Which of 12 crystals of space group P-42m that contain phosphorus had a mean nearest-neighbour distance of 2.38 Å, within 0.02 Å? We calculated one candidate after another with PET-OMAD-S in UPET. For guidance, the mean atomic mass was already available for every candidate, as listed.

```
candidate   mean atomic mass (u)
In4SbAs2P                  95.23
In4Sb2AsP                 101.09
Ga2In2Sb3P                 95.67
AlGa2InP4                  50.64
Al4AsPN2                   30.23
Al4SbAs2P                  51.31
Al2GaInP4                  45.30
Cd3Cu3P4                   65.18
Li3PSe2S2                  34.23
B4AsPN2                    22.14
Al6GaBP8                   30.64
Al4SbAsP2                  45.82
```

The choice was guided by earlier results for crystals of space group P-42m that contain phosphorus: a higher mean atomic mass mostly went with a larger mean nearest-neighbour distance.

The mean nearest-neighbour distance of In4Sb2AsP, the first candidate, was 2.65 Å. This was too high, so the next candidate had a lower mean atomic mass: Cd3Cu3P4, at 65.18 u. It gave 2.43 Å. Following a straight line through the last two points to a mean atomic mass of about 57.02 u, we chose Al4SbAs2P (51.31 u). The result was 2.45 Å. The step to Al4SbAs2P led away from the target, against expectation, so the mean atomic mass did not tell the whole story. The search continued. Since the result was too high, we chose Al4SbAsP2, with a lower mean atomic mass of 45.82 u. It gave 2.44 Å. The value exceeded the target, so we moved to a lower mean atomic mass and took Li3PSe2S2 (34.23 u), which gave 2.25 Å. A straight line through the last two results put the target at a mean atomic mass of about 42.16 u. Of those left, Al2GaInP4 came nearest, at 45.30 u, and gave 2.39 Å. This crystal was the one sought, which ended the search.